We want to find the biaxial strain in the (001) plane that brings the minimum direct gap of SrCaTiO4 (I4mm) to 2.238 eV, with a tolerance of 0.005 eV, using PBE calculations in Quantum ESPRESSO. We are restricted to the settings -3, -2, -1 and 0 %, and no other runs can be performed.

At -3 %, the starting point, the result is 2.265 eV.

The value from the first run, made at an extreme setting, is too high. Because no setting lies further out on that side, the search must turn toward the others, and the next run, with -2 %, gives 2.239 eV.

Since this is close enough to the target of 2.238 eV, no further runs are needed.